Finding the biaxial strain in the (0001) plane that gives SiPbP2 (R3m) a chosen mean nearest-neighbour distance

Our question is at what biaxial strain in the (0001) plane the mean nearest-neighbour distance of SiPbP2 (R3m) reaches 2.351 Å, allowing a tolerance of 0.001 Å. To answer it, we run calculations with PBE+D3(BJ) in Quantum ESPRESSO. Only -1.6, -0.8, 0, +0.8 and +1.6 % are available as settings for the runs, and any answer must be chosen from among them.

To get started, we calculate at −1.6 % and obtain 2.335 Å.

Because the current value is too low, we need to push it the other way. Here a basic physical fact helps: stretching a crystal usually moves its atoms apart. Following it, we choose −0.8 % and obtain 2.336 Å.

The last step went in the right direction but not far enough, so we continue further to 0 %. This gives 2.340 Å.

A linear estimate from the last two runs points to roughly +2.20 %. The nearest setting we can use is +1.6 %, which gives 2.351 Å.

The result lies within the tolerance, which means the search is finished. Reaching 2.351 Å took four runs.